Which of the crystals of space group Cm has the density I need

Goal: find which of 10 crystals of space group Cm comes to a density of 5.68 g/cm³, within 0.09 g/cm³. I ran r2SCAN in VASP, one candidate after another. This table gives the mean atomic mass of each candidate, known before the search.

```
candidate     mean atomic mass (u)
Ca2Fe2BrClO4                    37
GeSnSb2Te4Se                   114
Mg4TeSeS2                       46
Nb3W3C2N4                       76
Sn4TeSe2S5                      77
SiGe9Sn2                        77
Cd6HgTe6Se                     123
ZnCdTe2                        108
Ge2Sb2Te5                      114
HfTi2VO8                        38
```

In earlier results for crystals of space group Cm, the density is mostly higher when the mean atomic mass is higher. This trend guides the choice.

1. The first candidate is Ge2Sb2Te5, and its density comes out as 5.95 g/cm³.
2. Too high. I moved to Sn4TeSe2S5, whose mean atomic mass is lower at 77 u, and got 4.91 g/cm³.
3. The linear estimate from the last two points gives a mean atomic mass of about 104 u. Of the remaining crystals, ZnCdTe2 comes closest at 108 u, with 5.65 g/cm³.

That is close enough to 5.68 g/cm³, so the search ends with this crystal.